## Screening crystals of two elements for a target effective hole mass

I am looking for a crystal among 14 crystals of two elements whose effective hole mass is 1.5 mₑ, give or take 0.1 mₑ. Each candidate is calculated separately with PBE+D3(BJ) in GPAW.

Earlier calculations give the band gap for each candidate, as follows.

| candidate | structure | band gap (eV) |
|---|---|---|
| SrO | rock salt | 3.366 |
| ZrS2 | P6_3mc | 0.788 |
| ScCl3 | R-3 | 3.643 |
| SiC | zinc blende | 1.351 |
| BaO | P4/nmm | 3.307 |
| PI3 | R-3 | 1.933 |
| HgO | P3_121 | 1.201 |
| BAs | zinc blende | 1.179 |
| BeBr2 | Ibam | 5.340 |
| Ta2Se5 | Pmmn | 0.467 |
| MoS2 | R3m | 0.747 |
| MgI2 | CdI2 type | 3.508 |
| SnSe2 | Ibam | 0.971 |
| Bi2S3 | R-3m | 0.539 |

Among crystals of two elements, a larger band gap has mostly gone with a larger effective hole mass in earlier results, so I chose the next candidate on that basis.

For BAs, the first candidate, I get 0.2 mₑ.

Below the target, so next comes MgI2, whose band gap is larger at 3.508 eV. It gives 0.7 mₑ.

Since the result is below the target, I picked a crystal with a larger band gap: BeBr2, at 5.340 eV. It gives 2.6 mₑ.

Above the target, so next comes ScCl3, whose band gap is smaller at 3.643 eV. It gives 1.5 mₑ.

That matches the target of 1.5 mₑ, and the search ends after four runs.